**Finding a crystal with a target transverse speed of sound among crystals of space group I-42m**

Which of the 9 crystals of space group I-42m has a transverse speed of sound within 0.1 km/s of 5.0 km/s? I calculated the candidates in turn with r2SCAN, using VASP 6.6.1. The mean nearest-neighbour distance of each candidate is known from earlier calculations and is listed below.

```
candidate,mean nearest-neighbour distance (Å)
NbCu3Se4,2.413
Ga4AsP3,2.370
In4GeBi2Te,2.748
Al4CN2O,1.906
Si7Ge,2.360
Cu2HgSiSe4,2.382
AlCd2AgTe4,2.707
Al4SeCN2,1.996
Ga2CdSnAs4,2.517
```

Earlier results for crystals of space group I-42m show that those with a larger mean nearest-neighbour distance mostly have a lower transverse speed of sound, and this is used to guide the choice of candidates.

The calculation for Ga4AsP3, the first candidate, gives 3.5 km/s.

Since the result is below the target, I chose a crystal with a smaller mean nearest-neighbour distance, namely Al4SeCN2 (1.996 Å), which gave 5.2 km/s.

The value is too high. Moving to a larger mean nearest-neighbour distance, the next candidate was Si7Ge, with 2.360 Å, and it gave 5.0 km/s.

This crystal is accordingly the one that was being looked for, and no further candidates need to be examined.